I want to find the share of Sn replaced by Hf at which Sn2SeS3 (P-3m1) has a volume per atom of 23.27 Å³, within 0.04 Å³. For this, I run PBE+D3(BJ) calculations in the unnamed plane-wave code. The protocol allows runs at 0, 25, 50, 75 and 100 % and at no other settings.

I begin with a run at 75 % and obtain 22.79 Å³. The value is below the target, and one run does not show the direction. A second run at 100 % gives 22.38 Å³. From a straight line through the last two results, I expect the target near 46 %. At 50 %, the nearest setting I can use, the result is 23.06 Å³. A straight line through the last two runs reaches the target at about 35 %. The nearest available setting is 25 %, which gives 23.25 Å³. With this the target is met, and I close the search after four runs.

Below, the runs described in this protocol are given in the order in which I made them.

| share replaced (%) | volume per atom (Å³) |
|---|---|
| 75 | 22.79 |
| 100 | 22.38 |
| 50 | 23.06 |
| 25 | 23.25 |